We require a crystal, from 13 crystals that contain mercury, whose minimum direct gap is 0.945 eV (tolerance 0.080 eV). Each candidate is calculated in turn with Quantum ESPRESSO 7.5 at the LDA level. The crystal structures were relaxed beforehand with PBEsol.

The candidates and their known mean atomic masses are listed below.

```
candidate    structure  mean atomic mass (u)
Be3HgSeS3         P3m1                    50
Mg2Hg3Te5         Imm2                   129
Hg3PClO4         P2_13                    81
Zn3HgPbS5          R3m                    76
Zn4HgTe5           R3m                   110
BaHg2Si2Se7         Pc                    96
Cd4HgS5             Cm                    81
Hg3PIO4          P2_13                    92
Cd4HgTe5            Cm                   129
Zn6CdHgS8         P3m1                    60
RbKHg2F6        P4/mmm                    64
HgSe            P3_121                   140
Zr2CdHgS6          R32                    69
```

Past results for crystals that contain mercury suggest that a higher mean atomic mass mostly means a smaller minimum direct gap, and this is used to guide the search. Zr2CdHgS6 was calculated first and gives 1.090 eV. Since the value is too high, the search moves to a higher mean atomic mass and takes Zn3HgPbS5 (76 u), which yields 0.921 eV. That matches the target of 0.945 eV, so this is the crystal being looked for.